### Searching crystals of space group R-3m that contain chlorine for a wanted elastic constant C44

Among 9 crystals of space group R-3m that contain chlorine, the task is to find one with an elastic constant C44 of 11 GPa, within 1 GPa. Candidates were run with PET-OMat-S in UPET 0.3.1, one by one.

The table lists the mean nearest-neighbour distance of the candidates, as obtained in earlier calculations.

<table>
<tr><th>candidate</th><th>mean nearest-neighbour distance (Å)</th></tr>
<tr><td>YTaP2Cl2</td><td>2.5935</td></tr>
<tr><td>LaTaP2Cl2</td><td>2.6128</td></tr>
<tr><td>Li5BrCl4</td><td>2.6006</td></tr>
<tr><td>Sr2PCl</td><td>3.0652</td></tr>
<tr><td>CsK3Cl4</td><td>3.2505</td></tr>
<tr><td>CsLaCl4</td><td>2.9703</td></tr>
<tr><td>Cd2AsCl</td><td>2.8435</td></tr>
<tr><td>ScTaP2Cl2</td><td>2.5595</td></tr>
<tr><td>Rb2K2PCl</td><td>3.2886</td></tr>
</table>

Earlier data on crystals of space group R-3m that contain chlorine point the way here. Those with a larger mean nearest-neighbour distance mostly show a lower elastic constant C44.

A first calculation for YTaP2Cl2 yields an elastic constant C44 of 26 GPa. Since the value is too high, the next candidate should have a larger mean nearest-neighbour distance. That is Sr2PCl, at 3.0652 Å, and it yields 14 GPa. A straight-line estimate through the last two results lands at a mean nearest-neighbour distance of about 3.1831 Å. Since CsK3Cl4, at 3.2505 Å, is closest among the rest, it was run next and gave 11 GPa. So this is the crystal we were after, and no further candidates need checking.